Among 11 crystals that contain lead, the workflow searches for one with a volume per atom of 25.787 Å³ within 0.500 Å³. The volume per atom is obtained from PBE calculations in VASP, one candidate at a time. The candidates are listed below together with their mean atomic mass, which does not need to be calculated.

```
candidate	structure	mean atomic mass (u)
Tb2PbF	P4/mmm	136.0
Y2Be2Pb	I4/mmm	80.6
Si5Pb11C4	P1	123.4
PbO	Cm	111.6
SnPb3Se4	Cmmm	132.0
TaPb	CsCl type	194.1
Sn3PbS4	Pm-3m	86.4
PbP3	Cu3Au type	75.0
Pb4H	P6/mmm	166.0
BaPtPbSe3	P3m1	129.4
PbTe	P-6m2	167.4
```

Previous results for crystals that contain lead point to a common trend, in which candidates with a higher mean atomic mass mostly have a larger volume per atom. This trend is used to pick the next candidate.

Starting with SnPb3Se4, the calculated volume per atom is 29.527 Å³.

The result is above the target. The search therefore moves to a crystal with a lower mean atomic mass, PbO (111.6 u), which gives 18.002 Å³.

The last two results, joined by a straight line, meet the target at a mean atomic mass of about 125.4 u. Of the remaining crystals, Si5Pb11C4 (123.4 u) is closest. It gives 25.772 Å³.

This value matches 25.787 Å³ within the tolerance, so this crystal is the one that was looked for.